# Finding the biaxial strain in the (001) plane that gives ZrHfTi2O8 (Cm) a chosen volume per atom

For ZrHfTi2O8 (Cm), we look for the biaxial strain in the (001) plane that gives a volume per atom of 12.797 Å³, to within 0.020 Å³. Each run is an r2SCAN calculation in VASP. Only the settings -2.4, -1.6, -0.8 and 0 % are open to calculation, and no values in between can be tried.

Our first calculation is made at 0 %. It gives 12.852 Å³. So far the value is too high. Physics gives a clear hint here: stretching a crystal usually gives it more volume. Following that hint, we move to -1.6 % and obtain 12.654 Å³. The last two points, joined by a straight line, reach the target at about -0.44 %. At -0.8 %, the nearest setting, the result is 12.744 Å³. Linear interpolation between -0.8 % and 0 % suggests the target of 12.797 Å³ would be reached at about -0.41 %, but that is not one of the available settings. Neither -0.8 % nor 0 % lands within the tolerance. The closer one is -0.8 %, which gives 12.744 Å³.